The aim here is to find the pressure at which B2PN (P3m1) has a lattice parameter a of 2.901 Å, within 0.001 Å, using revPBE calculations in GPAW. Only the settings 0, 1.5, 3 and 4.5 GPa are available for runs in this workflow.

At 0 GPa, the initial run yields 2.913 Å. At this point the result is too high. It is known that pressure usually shortens the lattice parameters, so the search moves to 3 GPa, obtaining 2.898 Å. With the target bracketed by 0 GPa and 3 GPa, the search continues at 1.5 GPa. The result is 2.905 Å. Neither 1.5 GPa nor 3 GPa gives a result within the tolerance, although the target of 2.901 Å lies between their values and no setting exists between them. The best available is 3 GPa with 2.898 Å. By straight-line interpolation, the target would be reached at about 2.4 GPa.